This search covers 10 single layers and targets an ionisation energy of 5.757 eV within 0.100 eV. The ionisation energy is calculated for each candidate in turn, with HSE06@PBE in GPAW. Before the calculations, the structures were relaxed using LDA. We start from the band gap of the candidates, as found in earlier calculations.

| candidate | band gap (eV) |
|---|---|
| PbTe | 1.449 |
| PtSnSe4 | 1.500 |
| BiSb3Te6 | 1.092 |
| GeTe | 0.862 |
| ZrS2 | 2.051 |
| MgBr2 | 6.199 |
| GaInSeS | 2.364 |
| SnBi2Te4 | 0.914 |
| WMoSeS3 | 2.366 |
| SnTe | 0.757 |

In earlier results for single layers, candidates with a larger band gap were mostly those with a higher ionisation energy. This informs which one we try next. Starting with SnTe, we obtain an ionisation energy of 3.870 eV. Since the value falls short, we try WMoSeS3, whose band gap is larger at 2.366 eV. It gives 5.801 eV. The search ends here, since this crystal is the one that matches 5.757 eV.